Which of 13 crystals that contain indium has a band gap of 0.258 eV, within 0.040 eV? The band gap is calculated for one candidate at a time, with revPBE in SIESTA 5.4.2. The structures used here come from an earlier relaxation with PBEsol. Each candidate is listed here with its mean atomic mass, which needs no new calculation.

```
candidate      structure  mean atomic mass (u)
InAgAu          P6_3/mmc                139.89
InAlN2              P3m1                 42.45
ScInN2            P4/mmm                 46.95
GaInAs2           Pmc2_1                 83.60
Y2Sc2InN5             Cm                 45.26
GaInTl2Se4          P2/m                113.65
GaInAsN           Pmc2_1                 68.37
Sc2In2BN5            R3m                 40.04
Ga2In2As3N          Fmm2                 75.98
Ga4In2AsP5            Cm                 61.53
Ba2NbInO6         P4/mmm                 57.84
TiInO3               R3c                 42.14
ScAl4Ga2InO12         P1                 29.96
```

Earlier results for crystals that contain indium show that those with a higher mean atomic mass mostly have a smaller band gap. This guides the choice of candidates. For Ga2In2As3N, the first candidate, the calculated band gap is 0.000 eV. This is too low, so a crystal with a lower mean atomic mass is tried next: GaInAsN, whose mean atomic mass is 68.37 u. It gives 0.000 eV. The value falls short of the target, so the next choice is Ba2NbInO6, whose mean atomic mass is lower at 57.84 u. Its result is 0.246 eV. This is the crystal that was sought, and no further candidates need to be checked.